## Screening crystals of space group Pmn2_1 that contain sulfur for a target density

The question was which of 9 crystals of space group Pmn2_1 that contain sulfur had a density of 3.550 g/cm³, within 0.200 g/cm³. I calculated the density for one candidate at a time with SevenNet-0 in SevenNet 0.13.0.

Each candidate's mean atomic mass was known in advance and is given here.

| candidate | mean atomic mass (u) |
|---|---|
| CdHgS2 | 94.3 |
| Co2W2CS | 88.3 |
| MgZn3S4 | 43.6 |
| Al2SeS | 41.2 |
| In2SeS | 85.2 |
| TaNb2SbC2S2 | 72.1 |
| CuAgAs2S2 | 64.2 |
| ZnCd2TeSeS | 88.1 |
| Sn2SeS | 87.1 |

For crystals of space group Pmn2_1 that contain sulfur, a higher mean atomic mass had mostly gone with a higher density in earlier results. I chose candidates with that in mind.

1. First I calculated ZnCd2TeSeS. Its density was 5.148 g/cm³.
2. Too high, so I moved to a lower mean atomic mass and tried TaNb2SbC2S2, whose mean atomic mass is 72.1 u. The result was 7.982 g/cm³.
3. The step to TaNb2SbC2S2 led away from the target, against expectation, so the mean atomic mass did not tell the whole story. The search continued. Since the value was too high, I went for MgZn3S4, with a lower mean atomic mass of 43.6 u. It came out at 3.457 g/cm³.

With this crystal inside the tolerance, the search was complete after three runs.